### Finding the right biaxial strain in the (0001) plane for the in-plane stress of LaLuSO2 (P3m1)

The aim was an in-plane stress of -2.25 GPa for LaLuSO2 (P3m1), within 0.20 GPa, by adjusting the biaxial strain in the (0001) plane. All runs were PBE calculations in Quantum ESPRESSO. The calculations can only be run at -1.5, -0.75, +0.75 and +1.5 %.

I started at -0.75 %, which gave -1.04 GPa.

Because more stretching needs more tensile stress, a value that is too high tells you which side of the range to search. I therefore went to -1.5 % and got -2.12 GPa. That falls within the tolerance, so no further runs were needed.